**Mean nearest-neighbour distance of Si3Ge3SnC (Cm) as a function of biaxial strain in the (100) plane**

Calculations with GFN1-xTB in tblite were used to determine the biaxial strain in the (100) plane at which the mean nearest-neighbour distance of Si3Ge3SnC (Cm) reaches 2.2074 Å, within 0.0006 Å. No settings other than 0, +0.5, +1 and +1.5 % were considered in the calculations.

A first run is made at +1.5 %. It gives 2.2198 Å. The next run used +0.5 %, which gave 2.2116 Å. This setting was chosen on the side indicated by physics, since stretching a crystal usually moves its atoms apart and the preceding value was too high. The last two runs, joined by a straight line, place the target at about -0.01 %. At 0 %, the nearest setting available, 2.2075 Å is obtained. The target 2.2074 Å is thereby reached within the tolerance, and no further runs were made.